Finding the biaxial strain in the (001) plane at which VPt2Si3 (Pmc2_1) reaches the wanted density

For VPt2Si3 (Pmc2_1), I look for the biaxial strain in the (001) plane at which the density comes to 9.97 g/cm³, within 0.03 g/cm³, using PET-OMAD-S in UPET. Keep in mind that the setup allows -2.4, -1.2, 0, +1.2 and +2.4 % and nothing else.

I start at 0 % and get 10.32 g/cm³. The value so far is too high. Since stretching a crystal usually lowers its density, I move to +2.4 %, which gives 9.99 g/cm³. That settles it: +2.4 % gives 9.99 g/cm³, within range of 9.97 g/cm³.